**Finding a target elastic constant C13 among crystals that contain gallium**

Among 11 crystals that contain gallium, one with an elastic constant C13 of 81 GPa, within 2 GPa, was sought. Each candidate was calculated in turn with MACE-MPA-0 in MACE 0.3.16.

Values of the mean nearest-neighbour distance were available from earlier calculations for all candidates. They are collected in the table below.

| candidate | mean nearest-neighbour distance (Å) |
|---|---|
| GaCu2BiO4 (P-3m1) | 1.9399 |
| Zr4GaIn (P-6m2) | 2.8992 |
| Al2Ga2InSb5 (R3m) | 2.6970 |
| NbGaC2 (R3m) | 2.0465 |
| TaVBe2Ga2 (P-6m2) | 2.3649 |
| SmGa2FeNi (I-4m2) | 2.5695 |
| Ga4BSb2As3 (R3m) | 2.4366 |
| AlGa2AsN2 (P3m1) | 2.0407 |
| Ga2In2Sb3As (R3m) | 2.6761 |
| Al3Ga3As4N2 (P3m1) | 2.2074 |
| Al3GaIn4P8 (P3m1) | 2.4419 |

Earlier results for crystals that contain gallium showed that those with a larger mean nearest-neighbour distance mostly had a lower elastic constant C13. This guided the choice of candidates. The search started from Al3GaIn4P8, which gave 44 GPa. To raise the value, a smaller mean nearest-neighbour distance was needed. AlGa2AsN2, with a mean nearest-neighbour distance of 2.0407 Å, came next and gave 65 GPa. Since the value was too low, GaCu2BiO4 was calculated next, as its mean nearest-neighbour distance of 1.9399 Å was smaller. The result was 81 GPa. The search ended here, since this crystal was the one being looked for.